Finding the biaxial strain in the (010) plane at which Ga2O3 (C2/m) reaches a target mean nearest-neighbour distance

We want to know at which biaxial strain in the (010) plane the mean nearest-neighbour distance of Ga2O3 (C2/m) comes to 1.8890 Å, allowing 0.0005 Å either way. MACE-MPA-0 calculations in MACE will tell us. The available runs cover -0.5, 0, +0.5 and +1 %, and no other settings.

Starting at 0 %, we obtain 1.8855 Å. So far the value is too low. Since stretching a crystal usually moves its atoms apart, the next run uses +0.5 %, which gives 1.8888 Å. This is within the tolerance, so the search ends here.